### Progress report: strain along [001] under uniaxial stress and the transverse strain of ScTaO4 (Pnc2)

The aim of this search is the strain along [001] under uniaxial stress that brings the transverse strain of ScTaO4 (Pnc2) to 0.3 % within 0.1 %. All runs use PBE in SIESTA 5.4.2. For this question I am limited to the settings -1.6, -0.8, +0.8 and +1.6 %, and I cannot place runs between them.

I started at -1.6 %, which gives 0.5 %. The value so far was too high. Since a crystal that is stretched in one direction usually shrinks across it, I moved to -0.8 %, on the side this points to, and obtained 0.2 %. Since this is within the tolerance, no further runs were needed.